# Matching a target band gap within a set of crystals that contain germanium

The task is to find, among 12 crystals that contain germanium, a crystal whose band gap is 1.93 eV within 0.10 eV. We use HSE06 in the unnamed code and calculate one candidate after the other.

Earlier calculations give the mean nearest-neighbour distance of each candidate, listed in the table below.

| candidate | mean nearest-neighbour distance (Å) |
|---|---|
| MnCoIrGe (F-43m) | 2.58 |
| Sc2Ga4FeGe2 (I4/mmm) | 2.56 |
| Si3Ge4SnC8 (Fmm2) | 1.94 |
| VRuGe (P-6m2) | 2.52 |
| Ba2GeO4 (I4/mmm) | 2.15 |
| Zr2Ti2SiGe (P4mm) | 2.62 |
| LaGe2 (I4_1/amd) | 2.78 |
| CdGeAsP (I2_12_12_1) | 2.43 |
| W4Si7Ge (Imm2) | 2.58 |
| SrCaGe2O6 (Pmma) | 2.03 |
| SiGe (zinc blende) | 2.40 |
| Ti4PdPt3Ge4 (P-43m) | 2.56 |

Earlier results tell us something useful here: among crystals that contain germanium, the band gap is mostly smaller when the mean nearest-neighbour distance is larger. The choice of candidates follows this trend.

First we calculate Sc2Ga4FeGe2 and obtain 0.00 eV. Since we are below the target, we move to a smaller mean nearest-neighbour distance and try Ba2GeO4, with a mean nearest-neighbour distance of 2.15 Å. This gives 4.21 eV. A straight line through the last two results puts the target at a mean nearest-neighbour distance of about 2.37 Å. Of the remaining candidates, SiGe (2.40 Å) comes nearest, and it gives 1.09 eV. The search ends here without a hit. The rule that guided it, combined with what we computed, points to a mean nearest-neighbour distance somewhere from 2.15 Å to 2.40 Å. There is no untried candidate in that interval, so we stop. For the record, the closest result was the one for SiGe, at 1.09 eV.